Among 10 crystals of space group Pm-3m, which has a linear thermal expansion coefficient at 300 K of 9.59 ×10⁻⁶/K? We accept a deviation of 0.50 ×10⁻⁶/K. The linear thermal expansion coefficient at 300 K comes from PET-OMAD-S calculations in UPET 0.3.1, one candidate at a time.

From earlier calculations, the candidates have these Debye temperatures:

| candidate | elastic Debye temperature (K) |
|---|---|
| Y4AsP3 | 382.05 |
| Y3InC | 381.22 |
| SrCa3O4 | 578.06 |
| Hf3TaC4 | 517.48 |
| Sc4AsP3 | 474.04 |
| K4HF3 | 321.90 |
| La4AsP3 | 200.26 |
| Y4Se3S | 270.47 |
| Sc3InN | 506.76 |
| BaCa3S4 | 368.88 |

In crystals of space group Pm-3m, a higher Debye temperature tends to come with a smaller linear thermal expansion coefficient at 300 K. Earlier results show this, and it steers the next pick.

Hf3TaC4 is tried first. Its linear thermal expansion coefficient at 300 K is 5.93 ×10⁻⁶/K.

The result falls short of the target, so a lower Debye temperature is needed. Sc4AsP3 has 474.04 K and gives 12.30 ×10⁻⁶/K.

A straight line through the last two results puts the target at a Debye temperature of about 492.52 K. The closest remaining candidate is Sc3InN, at 506.76 K. It gives 8.95 ×10⁻⁶/K.

The search stopped after three runs without a match. The guiding rule and the results place the wanted Debye temperature between 474.04 K and 506.76 K. No untried crystal lies in this interval. The closest value, 8.95 ×10⁻⁶/K, belonged to Sc3InN.